The task is to find the share of Ga replaced by In at which AlGa3Sb4 (Amm2) has a lattice parameter c of 12.4485 Å, to within 0.0300 Å. The answer is sought through LDA calculations in VASP 6.6.1. Runs can be performed only at 0, 33.3, 50, 83.3 and 100 %.

A first run at 33.3 % gives 12.3395 Å. The value falls short of the target. As one run does not reveal the direction, 83.3 % is tried next, giving 12.6553 Å. From the last two runs, a linear estimate puts the target at about 51 %. At 50 %, the nearest setting to this, the result is 12.4657 Å. That result lies within the tolerance, and the search is complete.